**Determination of the biaxial strain in the (0001) plane at which ScGe2SbTe5 (P3m1) attains a target band gap**

Calculations with LDA in GPAW 26.7.0 were used to establish the biaxial strain in the (0001) plane at which ScGe2SbTe5 (P3m1) attained a band gap of 0.19 eV, with a tolerance of 0.01 eV. All crystal structures had been relaxed with rev-vdW-DF2 before these calculations. The grid of settings comprised -3, -2, -1 and 0 % only.

The search began at 0 %, where the value was 0.42 eV. A value that was too high came from the first run, which used an extreme setting. The remaining settings all lay on one side, so −1 % was taken next, with a result of 0.39 eV. The target had not yet been reached, although the last step went the right way, so the next run was made at −2 %, with the result 0.31 eV. A linear estimate from the last two runs placed the target near −3.5 %, so the next run was made at −3 %, the closest available setting. It gave 0.19 eV. This was within the tolerance, and the search ended.